**Minimum direct gap among crystals that contain nitrogen**

In this part we want to find which of 16 crystals that contain nitrogen has a minimum direct gap of 2.1 eV, within 0.1 eV. The minimum direct gap is calculated for one candidate at a time with PW91 in PySCF. The structures we used were relaxed beforehand with a different method, PBEsol.

Here is the mean atomic mass of each candidate, which is known before the search starts.

```
candidate,structure,mean atomic mass (u)
Sc2GaN3,P-3m1,33.61
Li2ZrN2,P-3m1,26.62
GaAl3N4,Pm,25.84
YAl2GaN4,P-42m,33.58
La2I2NCl,P-4m2,96.85
Al2GaN3,P3m1,27.62
ScAl2GaN4,P-42m,28.08
Ga3AlN4,P3m1,36.52
InAlN2,P3m1,42.45
ScInN2,P3m1,46.95
Si3N4,P6_3/m,20.04
Li3N,P6/mmm,8.71
Zn2NCl,P-4m2,45.05
Sc2AlN3,P-3m1,26.49
AlB3N4,P-43m,14.43
GaN,wurtzite,41.87
```

Our choice was guided by earlier results for crystals that contain nitrogen, where those with a higher mean atomic mass mostly have a smaller minimum direct gap. We started with Al2GaN3, which gives 3.0 eV. This is higher than we want, so we went to Zn2NCl, whose mean atomic mass of 45.05 u is higher. We get 0.7 eV. A straight line through the last two results puts the target at a mean atomic mass of about 34.44 u. Of the candidates left, Sc2GaN3 comes nearest (33.61 u), and it gives 2.0 eV. That is close enough, so this is the one.